We determine the share of Ta replaced by Nb at which Ta2O5 (Pbam) attains a volume per atom of 17.272 Å³ to within 0.007 Å³, using r2SCAN in VASP 6.6.1. Runs can be carried out only at 0, 25, 50, 75 and 100 %, with no intermediate settings.

A first calculation at 0 % returns 17.290 Å³.

The opening run at the edge of the range produced a value that is too high. With one side excluded, the search continues at 25 %, which yields 17.268 Å³.

This lies within the tolerance, and the search ends after two runs.